Which strain along a shortest lattice vector under uniaxial stress gives GeSb2Te4 (single layer) a mean nearest-neighbour distance of 2.9870 Å, within 0.0004 Å? Runs with PBE in VASP are used to find it. Runs are available only at 0, +1, +2 and +4 %.

The search starts at 0 %. The result is 2.9891 Å. The starting setting was the most extreme one available. Its value exceeded the target. Settings on the far side do not exist, so the search moved the other way. With +2 %, the value is 2.9846 Å. A straight line through the last two runs reaches the target at about +0.9 %. The nearest available setting is +1 %. It gives 2.9867 Å. The search finished after three runs. The last result is within the tolerance.

Each run described above appears in the table below. The order is the order of computation.

```
strain (%)  mean nearest-neighbour distance (Å)
0                                        2.9891
2                                        2.9846
1                                        2.9867
```